Aim: find the biaxial strain in the (0001) plane at which Sc6InN7 (R-3m) has a volume per atom of 11.46 Å³, within 0.05 Å³. Calculations with MACE-MPA-0 in MACE. Available settings for the runs: -3, -1.5, 0, +1.5 and +3 %. No other values can be run.

The first calculation, at 0 %, yields 11.73 Å³. The value is too high. Stretching a crystal usually gives it more volume, so the search moves to -3 %, which gives 11.19 Å³. A straight line through the last two runs reaches the target at about -1.5 %. Nearest available setting -1.5 %: 11.45 Å³. That meets the target 11.46 Å³ within tolerance. Search stopped after three runs.

Runs, in chronological order:

```
strain (%)  volume per atom (Å³)
0                          11.73
-3                         11.19
-1.5                       11.45
```